Among 10 crystals of space group R-3m that contain oxygen, one is sought whose band gap equals 0.714 eV to within 0.100 eV. Calculations with LAK in VASP are made for a single candidate at a time. Each structure had already been relaxed with PBE, and these calculations were performed on the resulting geometries. For each candidate, the mean atomic mass is available in advance, as follows.

```
candidate    mean atomic mass (u)
NaInO2                         42
MnO                            35
SiGeO4                         27
KScO2                          29
Zn2Ni3O5                       39
ZnCdO2                         52
Mg6ZnO7                        23
Sn4Bi3SbO14                    66
Li2MgMn3O8                     24
HgPtO2                        107
```

In earlier work on crystals of space group R-3m that contain oxygen, those with a higher mean atomic mass were mostly found to have a smaller band gap. Candidates are picked with this in mind. Starting with MnO gives a band gap of 1.968 eV. This is too high, so a crystal with a higher mean atomic mass comes next: ZnCdO2, whose mean atomic mass is 52 u. It gives 0.663 eV. This meets the target of 0.714 eV to within tolerance, and the search among the crystals ends.